So we have 10 crystals of three elements to pick from. Target band gap: 3.2 eV, tolerance 0.1 eV. Calculations are r2SCAN in the unnamed code, one crystal at a time. Before these runs, the structures had already been relaxed, using PBEsol. Here's the mean atomic mass of each candidate. That part is known already.

| candidate | mean atomic mass (u) |
|---|---|
| NiPd2B3 (Cmcm) | 50.66 |
| Zn2CdO3 (Imm2) | 48.53 |
| Ni2AsP (C2/m) | 55.82 |
| Cr2CdS4 (spinel) | 49.23 |
| GaInSb2 (Cm) | 107.02 |
| Ti3CO8 (R3m) | 23.63 |
| TiCoMo (Ima2) | 67.58 |
| Zn2SeS (P-4m2) | 60.45 |
| YTaO4 (C2/c) | 55.64 |
| ScGaN2 (P3m1) | 35.67 |

We look at earlier results for crystals of three elements. Those with a higher mean atomic mass mostly show a smaller band gap. So we choose with that in mind.

For Cr2CdS4, the band gap is 1.2 eV. That's our starting point.

The value is too low, so we move to a lower mean atomic mass. We take Ti3CO8 (23.63 u) and get 3.2 eV.

That is close enough to 3.2 eV. We are done after two runs.